Calculations with PBEsol in VASP 6.6.1 were run for Pt2Se3S (single layer) to find the biaxial strain in its plane giving a mean nearest-neighbour distance of 2.4595 Å, within 0.0020 Å. Only the settings 0, +1.2, +2.4 and +4.8 % were accessible to the calculations.

At 0 %, the first calculation gave 2.4412 Å.

So far the value had been too low. It is established that stretching a crystal usually moves its atoms apart, so +1.2 % was chosen for the next run, and it gave 2.4503 Å.

From the last two runs, a linear estimate placed the target near +2.4 %. We used the closest available setting, +2.4 %, and obtained 2.4600 Å.

With this result inside the tolerance, the search was complete after three runs.